## Search over pressure for a target band gap in Sr2TiSnO6 (Fm-3m)

This record follows a search for the pressure that brings the band gap of Sr2TiSnO6 (Fm-3m) to 5.946 eV, within 0.030 eV. All runs used GLLB-SC in GPAW. All crystal structures were first relaxed with PBEsol, and the calculations were then done on those structures. Keep in mind that runs exist for 0, 5, 10 and 15 GPa only.

Starting at 0 GPa, we obtain 5.588 eV. The first run was made at an extreme setting, and the result was below the target. Only one side of the range is left to try. With 10 GPa the value is 5.894 eV. The step helped but did not reach the target, so we continue in the same direction to 15 GPa. The result is 6.023 eV. The search ends without a match. Between 10 GPa and 15 GPa the result crosses 5.946 eV, yet both miss the tolerance. 10 GPa comes closest, giving 5.894 eV. By linear interpolation, the target would be reached near 12.0 GPa.